This memo sets out a search among 13 crystals of space group R-3m for a volume per atom of 16.9 Å³ within 0.9 Å³, calculating one candidate at a time with PBE in VASP 6.6.1. For guidance, the mean atomic mass of each candidate, already known, is tabulated below.

```json
[
  {"candidate": "Si7P", "mean atomic mass (u)": 28.4},
  {"candidate": "Ge2Te3O", "mean atomic mass (u)": 90.7},
  {"candidate": "CaSe", "mean atomic mass (u)": 59.5},
  {"candidate": "MgTe4", "mean atomic mass (u)": 106.9},
  {"candidate": "LiZn3F2", "mean atomic mass (u)": 40.2},
  {"candidate": "Tl2H", "mean atomic mass (u)": 136.6},
  {"candidate": "Be3As2", "mean atomic mass (u)": 35.4},
  {"candidate": "SrNb", "mean atomic mass (u)": 90.3},
  {"candidate": "HfWSi3", "mean atomic mass (u)": 89.3},
  {"candidate": "SiC", "mean atomic mass (u)": 20.0},
  {"candidate": "Ta2SiN2", "mean atomic mass (u)": 83.6},
  {"candidate": "Cs2In", "mean atomic mass (u)": 126.9},
  {"candidate": "Mg3Zn2O", "mean atomic mass (u)": 36.6}
]
```

Past results for crystals of space group R-3m suggest that a higher mean atomic mass mostly means a larger volume per atom, and this is used to guide the search. First candidate: MgTe4, giving a volume per atom of 33.5 Å³. The value exceeds the target. We therefore moved to CaSe, whose mean atomic mass is lower at 59.5 u, and obtained 24.5 Å³. Since the value is too high, the search moves to a lower mean atomic mass and takes LiZn3F2 (40.2 u), which yields 18.5 Å³. From the last two results, a linear estimate puts the target at a mean atomic mass of roughly 35.1 u. Among those left, Be3As2 is nearest with 35.4 u. It yielded 13.8 Å³. Next comes Mg3Zn2O, chosen for its higher mean atomic mass of 36.6 u because the last result was too low, and it yields 15.9 Å³. Search closed after five runs. On the results to date and the rule used to guide the search, the required crystal should have a mean atomic mass between 36.6 u and 40.2 u. None of the candidates not yet tried falls within that range. The nearest result was that of Mg3Zn2O, at 15.9 Å³.